Finding the pressure that gives NbAlO4 (P2_1/c) a set lattice parameter c

We calculate the lattice parameter c of NbAlO4 (P2_1/c) with PW91 in VASP 6.6.1 at several values of the pressure until it equals 4.858 Å within 0.003 Å. The calculations can be run at 0, 3, 6 and 9 GPa and at no other setting.

The run at 6 GPa comes out at 4.823 Å. Because pressure usually shortens the lattice parameters, a value that is too low calls for 0 GPa. Result: 4.858 Å. This matches 4.858 Å within the tolerance. The search ends after two runs.